We sought, among 13 crystals that contain silicon, a crystal with a formation energy of -2.2023 eV/atom to within 0.1000 eV/atom. Candidates were calculated one after another with PBEsol using SIESTA 5.4.2. Values of the volume per atom from earlier calculations are collected for all candidates in the following table.

| candidate | structure | volume per atom (Å³) |
|---|---|---|
| Si5Sn | P3m1 | 22.519 |
| SnGeSiC | Pmn2_1 | 17.132 |
| WSi2 | I4/mmm | 13.424 |
| Si2Ge4Sn3C | Cm | 23.124 |
| InCuSi2O6 | R3 | 9.891 |
| HfVW2Si4 | Pmm2 | 14.910 |
| Ta3SiC2 | P6_3/mmc | 12.647 |
| Si4Ge3C | P3m1 | 18.646 |
| NbCo2NiSi2 | Pmn2_1 | 12.037 |
| LuYSi2O7 | C2 | 12.683 |
| Pd4SiGe3 | Pm | 15.711 |
| SiGe3C2 | P6_3/mmc | 13.038 |
| HfVSiC | R3m | 13.345 |

Among crystals that contain silicon, a larger volume per atom has mostly been found together with a higher formation energy in earlier results, and the selection of candidates was guided accordingly.

1. The calculation for HfVW2Si4, taken first, gives -0.2484 eV/atom.
2. Since the result is too high, InCuSi2O6, whose volume per atom is smaller at 9.891 Å³, was calculated next, giving -2.1330 eV/atom.

The result lies within the tolerance, and this crystal is therefore the one sought.